## The strain along [0001] under uniaxial stress at which Si4SnC5 (R3m) reaches a target volume per atom

For Si4SnC5 (R3m), we search for the strain along [0001] under uniaxial stress that gives a volume per atom of 11.595 Å³ within 0.010 Å³. The calculations use GFN1-xTB in tblite 0.8.0. Calculations are possible at -1.6, -0.8, 0, +0.8 and +1.6 % and at no intermediate or further settings.

Our first run uses +0.8 % and returns 11.720 Å³. So far the result is too high, and stretching a crystal usually gives it more volume. The search therefore continues with -0.8 % and obtains 11.591 Å³. This is close enough to the target of 11.595 Å³, which ends the search after two runs. By interpolation, we estimate that exactly 11.595 Å³ lies at about -0.750 %.